Here the task is to pick, out of 9 films with (11-20) faces, one whose ionisation energy is 5.472 eV, within 0.100 eV. Each candidate is run separately with PBE0@PBE in GPAW 26.7.0. For the structures themselves, a prior relaxation with PBE was used. Here is the band gap for each candidate, taken from earlier calculations:

| candidate | crystal structure | film | band gap (eV) |
|---|---|---|---|
| BaSb2O6(11-20) | P-31m | 10.8 Å | 4.63 |
| Al2CS(11-20) | R3m | 8.6 Å | 2.11 |
| NaBiF4(11-20) | R-3m | 6.2 Å | 5.98 |
| Zn2TeSe(11-20) | R3m | 8.4 Å | 3.20 |
| MgZnTe2(11-20) | P3m1 | 6.7 Å | 3.74 |
| LaYO3(11-20) | P3m1 | 5.7 Å | 4.55 |
| AlAs(11-20) | wurtzite | 12.1 Å | 2.88 |
| CsGeBr3(11-20) | R3m | 16.0 Å | 3.46 |
| Ga3AlAs4(11-20) | P3m1 | 8.1 Å | 2.68 |

Among films with (11-20) faces, a larger band gap mostly goes with a higher ionisation energy, at least in earlier results. That is a useful guide here.

Starting with AlAs(11-20), the result is 6.154 eV. That is too high, so a crystal with a smaller band gap comes next: Al2CS(11-20), whose band gap is 2.11 eV. It gives 5.536 eV. Close enough: this is the crystal that was wanted.